Among 15 films that contain arsenic, the target is a minimum direct gap of 1.3 eV to within 0.1 eV. Calculations use PBEsol in VASP and treat one candidate at a time.

The candidates and their mean nearest-neighbour distances, as obtained in earlier calculations, are as follows.

```
candidate           crystal structure    film  mean nearest-neighbour distance (Å)
Al4GaSb2As3(11-20)                R3m   8.3 Å                                 2.51
AlGa2Sb2As(11-20)                P3m1   8.5 Å                                 2.55
Sb4AsPS4(010)                      Cm   3.9 Å                                 2.43
AgAsO2(001)                        C2  12.6 Å                                 1.90
Al2In3Sb4As(11-20)                R3m   8.9 Å                                 2.67
SrCd2As2(10-11)                 P-3m1  10.2 Å                                 2.75
B2AsN(010)                       C2/m   6.6 Å                                 1.60
GaAlAs2(110)                   Pmn2_1   7.2 Å                                 2.50
Al2GaAs3(010)                    Imm2  12.1 Å                                 2.45
Al2AsN(010)                        Cm   3.6 Å                                 1.95
Al2Ga3As5(100)                  I-4m2   4.0 Å                                 2.40
AlIn2Sb2As(010)                  Imm2  19.9 Å                                 2.62
MgGeAs2(110)                    I-42d   8.4 Å                                 2.44
Al2GaAs2P(010)                   Imm2  11.9 Å                                 2.39
MgAs2O6(100)                 P4_2/mnm   6.7 Å                                 1.80
```

Within films that contain arsenic, earlier results link a larger mean nearest-neighbour distance to a smaller minimum direct gap in most cases. Candidates are chosen with this in mind. First, SrCd2As2(10-11) is calculated. Its minimum direct gap is 0.6 eV. To bring the value up, Al2Ga3As5(100) is chosen for its smaller mean nearest-neighbour distance of 2.40 Å. It yields 1.6 eV. Linear estimate from the last two results: a mean nearest-neighbour distance of about 2.50 Å. Nearest remaining candidate: GaAlAs2(110) (2.50 Å). Result: 0.9 eV. Joining the last two results by a straight line gives a mean nearest-neighbour distance of roughly 2.44 Å. Among those left, MgGeAs2(110) is nearest at 2.44 Å. It yields 0.9 eV. Since the value is below the target, the next candidate has a smaller mean nearest-neighbour distance: Sb4AsPS4(010) at 2.43 Å, giving 1.3 eV. This crystal meets the target of 1.3 eV, and the search stops here.